Finding the right minimum direct gap among crystals that contain oxygen

Which of 10 crystals that contain oxygen has a minimum direct gap of 3.10 eV, within 0.10 eV? We calculate the minimum direct gap for one candidate at a time with HSE06 in the unnamed code.

Earlier calculations give the formation energy of each candidate, as listed below.

| candidate | formation energy (eV/atom) |
|---|---|
| Ba2LaTaO6 (R-3) | -3.19 |
| Ba2TaAsO6 (Fm-3m) | -2.49 |
| Ba2TaInO6 (Fm-3m) | -2.77 |
| Sr2ZnCu2S2O2 (I4/mmm) | -1.58 |
| Sr6SiGeO2 (P4/mmm) | -1.40 |
| Ta2O5 (C2/c) | -2.93 |
| ScGa2InO6 (Imm2) | -2.31 |
| GeO2 (P3_121) | -1.68 |
| Ba2ZrSnO6 (P4/mmm) | -2.84 |
| Ba4SrO5 (I4/m) | -2.58 |

Earlier work on crystals that contain oxygen suggests a helpful rule for them: where the formation energy is higher, the minimum direct gap is mostly smaller. This guides the choice. We begin with Ba2TaInO6, whose minimum direct gap comes out as 5.97 eV. Too high, so a higher formation energy is called for. The next choice is Sr2ZnCu2S2O2, at -1.58 eV/atom, and it yields 2.37 eV. A linear estimate from the last two results points to a formation energy near -1.82 eV/atom. The nearest remaining candidate is GeO2, at -1.68 eV/atom, which yields 5.57 eV. No untried candidate has a formation energy between -1.68 eV/atom and -1.58 eV/atom, which is where the results so far and the search rule place the wanted crystal. The search therefore ends here without a hit, with Sr2ZnCu2S2O2 closest at 2.37 eV.